Calculations with AM05, carried out in Quantum ESPRESSO, are used to find the pressure at which MoSiC2 (P-4m2) has a volume per atom of 11.339 Å³, to within 0.020 Å³. At settings other than 0, 2.5, 5 and 7.5 GPa, no runs could be done.

A first run is made at 7.5 GPa. It gives 11.226 Å³. It is known that pressure lowers the volume per atom. With the current value too low, the search therefore moves to 2.5 GPa, where the result is 11.468 Å³. Drawing a straight line through the two most recent results gives an estimate of about 5.2 GPa. At the nearest available setting, 5 GPa, the value is 11.344 Å³. This lies within the tolerance, and the search ends after three runs.

All runs of this section are collected in the following table in chronological order.

| pressure (GPa) | volume per atom (Å³) |
|---|---|
| 7.5 | 11.226 |
| 2.5 | 11.468 |
| 5 | 11.344 |